To find the biaxial strain in the (001) plane at which FeNi3 (Pmmn) has a density of states near the Fermi level of 0.919 states/eV per atom (within 0.004 states/eV per atom), I ran a series of PBE calculations with GPAW. Only 0, +1, +2 and +3 % are available as settings for the runs.

A first calculation at 0 % comes out at 0.891 states/eV per atom. The first run used the setting at the very end of the range, and its result was too low, so the search continued with the settings on the only side left, beginning with +2 %. It gave 0.948 states/eV per atom. Following a linear estimate based on the last two runs, the target lies near +1.0 %. The nearest available choice, +1 %, gives 0.920 states/eV per atom. This is close enough to the target of 0.919 states/eV per atom, and the search ends after three runs.